At which biaxial strain in the (10-10) plane does the mean nearest-neighbour distance of Ga2O3 (R-3c) reach 1.9319 Å, within 0.0020 Å? I answer this with PBEsol calculations in VASP. Calculations can be run at -3.6, -2.4, -1.2 and 0 %, but not at values in between or beyond these.

The first run, at -2.4 %, gives 1.9019 Å. The value so far is too low. Since stretching a crystal usually moves its atoms apart, I moved to -1.2 %, which gave 1.9163 Å. From the last two runs, a linear estimate gives roughly +0.1 %. I use 0 %, as close as the settings allow, and get 1.9317 Å. The value is within the tolerance, which completes the search in three runs.